The strain normal to the plane of Mn2AlAu (Pmmm) depends on the biaxial strain in the (001) plane, and PBEsol runs in VASP are used to find where it reaches -1.0 %, within 0.1 %. Only the settings -1.5, -0.75, +0.75 and +1.5 % are supported for runs.

The first run, at +0.75 %, gives -0.5 %. It is known that a crystal that is stretched in a plane usually gets thinner across it. As the value so far is too high, +1.5 % is the appropriate next setting. It yields -1.0 %. That lies within the tolerance, which ends the search.